For FeCoB2 (Pmn2_1), the strain along [010] under uniaxial stress is sought at which the maximum atomic spin moment comes to 1.06 μB (within 0.01 μB). The runs use PBEsol in VASP. Only the settings -3, -1.5, 0, +1.5 and +3 % are available for runs.

At 0 % the first run gives 1.11 μB. The value is above the target, but one run cannot show the direction. At -3 % the result is 1.03 μB.

A straight line through the last two runs reaches the target at about -1.9 %. The nearest available setting is -1.5 %, which gives 1.06 μB. The result is close enough to 1.06 μB, and the search is complete after three runs.